A wanted bulk modulus for SrO (rock salt): finding the right share of Sr replaced by Mg

A value of the share of Sr replaced by Mg is looked for at which the bulk modulus of SrO (rock salt) lies within 2 GPa of 128 GPa. The calculations are done in VASP with PBE+D3(BJ). Calculations can be run only at the following settings: 0, 25, 50 and 75 %.

The first run is made at 50 %, and a value of 109 GPa is obtained. So far the value is too low. One run is not enough to show which way to go, so the calculation is repeated at 0 %, giving 90 GPa. Since the last step went the wrong way, a setting on the other side is tried next: 75 %. This gives 128 GPa. The result is close enough to the target, 128 GPa, and no further runs are needed. In total, three runs were made.

For reference, every run made so far is given below, in order.

```
share replaced (%),bulk modulus (GPa)
50,109
0,90
75,128
```